**Screening of crystals that contain selenium for a target minimum direct gap**

To identify which of 13 crystals that contain selenium reaches a minimum direct gap of 2.94 eV within 0.10 eV, the minimum direct gap is calculated candidate by candidate with HSE06 as implemented in VASP. The calculations were carried out on structures that had already been relaxed with PBEsol. For all candidates the mean atomic mass is available beforehand, as given below.

```
candidate   structure  mean atomic mass (u)
InAgSe2         P-4m2                    95
K4TiSe4         P-43m                    58
Pb3SeS2          Immm                   127
SnSe2           I-42d                    92
ZnHgSeS          Pmm2                    94
Pb3Te2Se       I4/mmm                   159
Ca2SeS          P-6m2                    48
RbAuSe           Cmcm                   120
Zn4TeSe3        P-43m                    78
Be3CdTe3Se       Pmm2                    75
Cs2SeCl6        Fm-3m                    62
HfTlCu3Se4      P-43m                    99
Be5SeS4         I-4m2                    25
```

Earlier results for crystals that contain selenium show that those with a higher mean atomic mass mostly have a smaller minimum direct gap. This trend was used to guide the choice of candidates.

Calculation of Be5SeS4 as the first candidate yields 3.90 eV.

This result is too high, so a crystal with a higher mean atomic mass is taken next: K4TiSe4, with a mean atomic mass of 58 u. It gives 3.25 eV.

From a straight line through the last two points, the target is expected near a mean atomic mass of 74 u. Among those remaining, Be3CdTe3Se (75 u) is nearest, and its calculation gives 2.90 eV.

The target of 2.94 eV is reached within the tolerance, and the search was completed after three runs with this crystal.